## Finding the pressure that brings Sn2TeS3 (C2) to a chosen lattice parameter c

We look for the pressure that brings the lattice parameter c of Sn2TeS3 (C2) to 5.9091 Å, within 0.0300 Å, using r2SCAN calculations in VASP 6.6.1. Each candidate setting must come from this list: 0, 0.5, 1 and 1.5 GPa.

At 0.5 GPa, the calculation returns 6.1040 Å. So far the result is too high, and physics points the way: pressure usually shortens the lattice parameters. The search therefore tries 1.5 GPa and obtains 5.7896 Å. A linear estimate places the target around 1.12 GPa. We take the nearest setting, 1 GPa, and obtain 5.9156 Å. The value falls inside the tolerance around the target, which ends the search after three runs.